Which biaxial strain in the (0001) plane brings the mean nearest-neighbour distance of C (P6_3/mmc) to 1.4688 Å, within 0.0020 Å? Calculations with rVV10 in the unnamed code can answer this. The available settings are limited to 0, +1, +2 and +3 %, so the answer has to be taken from among these.

At +1 %, the calculation gives 1.4405 Å. Because stretching a crystal usually moves its atoms apart, and the current value is too low, the appropriate next step is +3 %. The run there gives 1.4690 Å. This meets the target within the tolerance. The search is complete after two runs. If one interpolates between the runs, a value of exactly 1.4688 Å corresponds to about +2.99 %.